**Selecting one of the crystals of space group Imm2 by its volume per atom**

We search 11 crystals of space group Imm2 for a volume per atom of 20.04 Å³ within 0.90 Å³. The volume per atom of each candidate is calculated separately with PBEsol in VASP. The table gives the known mean atomic mass for every candidate.

| candidate | mean atomic mass (u) |
|---|---|
| Al4Ag3AuO8 | 47.3 |
| Zn3Se2S | 64.4 |
| Ta5VC3N3 | 86.1 |
| Na3LiZn2S4 | 33.5 |
| Al2Ga3Sb3P2 | 69.0 |
| In2Te3 | 122.5 |
| ZnCd4Se3S2 | 81.6 |
| ZnCd2Hg2Te5 | 132.9 |
| In2GeTe2S2 | 88.8 |
| FeCoTe2 | 92.5 |
| Cs4SnTeS3 | 97.1 |

Earlier results for crystals of space group Imm2 show that those with a higher mean atomic mass mostly have a larger volume per atom. This guides the choice among the candidates.

1. Candidate 1 is Cs4SnTeS3. Its volume per atom is 40.06 Å³.
2. Since the value is too high, Na3LiZn2S4 is taken next for its lower mean atomic mass of 33.5 u. The result is 19.42 Å³.

This value is within the tolerance. The search ends with this crystal, after two runs.